Calculations with WC in SIESTA are used to find the strain along [1-100] under uniaxial stress that brings the minimum direct gap of Ga2O3 (R-3c) to 2.676 eV, within 0.020 eV. All structures come from an earlier relaxation with r2SCAN. Calculations are available only at the following settings: 0, +1.5, +3 and +4.5 %.

At 0 %, the first run yields 2.975 eV. Because the first setting lay at the limit of the range and the value came out too high, only one side is left to search. The run at +3 % gives 2.776 eV.

Drawing a straight line through the last two results puts the target near +4.5 %. At +4.5 %, the nearest setting, the value is 2.665 eV. The result meets the target of 2.676 eV within the tolerance, so no further run is needed. The search took three runs.